## Finding the strain along [1-100] under uniaxial stress at which Ga3InTe4 (P3m1) attains a target density

The question here is at which strain along [1-100] under uniaxial stress the density of Ga3InTe4 (P3m1) reaches 5.751 g/cm³, within 0.005 g/cm³. I answered it with MACE-MPA-0+D3(BJ) calculations in MACE. Only a fixed set of settings could be run, namely -2, -1, 0, +1 and +2 %.

A first run at 0 % resulted in 5.700 g/cm³.
It is known that stretching a crystal usually lowers its density. Because the current value was too low, this pointed to -1 % as the next setting, and the run there gave 5.726 g/cm³.
From a straight line through the previous two runs, I estimated about -2.0 %. The nearest setting available was -2 %, where the value came out as 5.751 g/cm³.
Since this value lies within the tolerance, no further runs were needed, and the search took three runs in total.